Using LDA in SIESTA, candidates from 12 crystals of three elements are calculated one after the other until one has a volume per atom within 0.700 Å³ of 26.998 Å³. For guidance, the table gives the known mean atomic mass of every candidate.

```
candidate	mean atomic mass (u)
MoSeS (R3m)	69.0
ZrMoCl4 (P2/m)	54.8
Fe2PdPt (Pmmm)	103.3
InTlSb2 (P4/mmm)	140.7
Sc3InN4 (P-43m)	38.2
LiAgCl2 (R-3m)	46.4
AlPbTe (R-3m)	120.6
SnBi2Te4 (R-3m)	149.6
V6PN2 (P312)	40.5
ZrVC (R3m)	51.4
MoSnTe4 (P-6m2)	120.8
ZnSnO2 (P2_1/m)	54.0
```

Among crystals of three elements, a higher mean atomic mass has mostly gone with a larger volume per atom in earlier results, so the choice is made with that in mind.

A first calculation on V6PN2 returns 11.321 Å³.

With the value too low, MoSnTe4 comes next for its higher mean atomic mass of 120.8 u, and it gives 26.918 Å³.

This is the crystal we were looking for, so the search stops here.